Which strain along [0001] under uniaxial stress gives Al5GaN6 (P3m1) a minimum direct gap of 3.772 eV, within 0.020 eV, is the question here, and calculations with r2SCAN+D4 in VASP 6.6.1 settle it. The structures we use had previously been relaxed with a different method, PBEsol. We restrict the runs to -2.4, -1.2, 0, +1.2 and +2.4 %, and no intermediate settings are computed.

We begin at -2.4 % and obtain 4.216 eV. With the first run at the edge of the range and its value too high, every remaining candidate lies on one side. The search turns to -1.2 % and obtains 4.131 eV.

We continue in the same direction to 0 %, since the last step did not go far enough. It gives 4.021 eV. Drawing a straight line through the two latest results puts the target near +2.7 %. At +2.4 %, the closest setting on offer, the result is 3.767 eV. With this result inside the tolerance, the search concludes.

For reference, the table below gives the full sequence of runs described so far.

| strain (%) | minimum direct gap (eV) |
|---|---|
| -2.4 | 4.216 |
| -1.2 | 4.131 |
| 0 | 4.021 |
| 2.4 | 3.767 |